Which of 11 crystals of space group P4mm has a maximum zone-centre phonon frequency without LO shift of 393.12 cm⁻¹, within 20.00 cm⁻¹? The maximum zone-centre phonon frequency without LO shift is calculated for one candidate at a time, with LDA in VASP. Earlier calculations give the mean nearest-neighbour distance of each candidate. The table below lists them.

| candidate | mean nearest-neighbour distance (Å) |
|---|---|
| Ba2ZrTiO6 | 2.1575 |
| NaTi2BiO6 | 1.9528 |
| NiIrSi2 | 2.3401 |
| HfTiPb2O6 | 2.0315 |
| Sr2ZrTiO6 | 2.0836 |
| NiPdSi2 | 2.3433 |
| CaTiO3 | 1.9649 |
| ZrSnPb2O6 | 2.1217 |
| MgGeO3 | 1.8461 |
| FeCoNiPt | 2.4716 |
| ZrTiPb2O6 | 2.0573 |

For crystals of space group P4mm, earlier results link a larger mean nearest-neighbour distance with a lower maximum zone-centre phonon frequency without LO shift in most cases. The choice of the next candidate followed this rule.

The search starts with ZrSnPb2O6. The result is 788.01 cm⁻¹.

The value is too high. The search moves to a larger mean nearest-neighbour distance. FeCoNiPt, with 2.4716 Å, gives 269.87 cm⁻¹.

From the last two results, a linear estimate gives a mean nearest-neighbour distance of about 2.3884 Å. The next candidate is NiPdSi2, with 2.3433 Å. It gives 400.70 cm⁻¹.

This crystal is therefore the one sought.